Calculations with SevenNet-l3i5 in SevenNet are used to identify which of 11 crystals that contain selenium has a volume per atom of 18.91 Å³, to within 0.50 Å³. They are done one candidate at a time. The candidates and their known mean atomic mass are as follows.

```
candidate    structure  mean atomic mass (u)
ZnCd4SeS4           Cm                    72
GaInTeSe          Ima2                    98
CaTi2PbSeO5       Amm2                    50
CuSbSeO            R3m                    70
Mg8SeS7           P3m1                    31
BaSeO4           F-43m                    47
Cd4TeSeS2           Cm                    90
Y2SeO2           P-3m1                    58
Mg2ZnCdSe4        C2/m                    68
Zn3SeS2         P6_3mc                    57
YSe          rock salt                    84
```

Since earlier results for crystals that contain selenium show that a higher mean atomic mass mostly comes with a larger volume per atom, the candidates are chosen with this in mind.

For Cd4TeSeS2, taken first, the result is 29.47 Å³.

Too high. We move to a lower mean atomic mass and take BaSeO4, whose mean atomic mass is 47 u. The result is 18.88 Å³.

This agrees with the target of 18.91 Å³ within the tolerance, which identifies the crystal sought after two runs.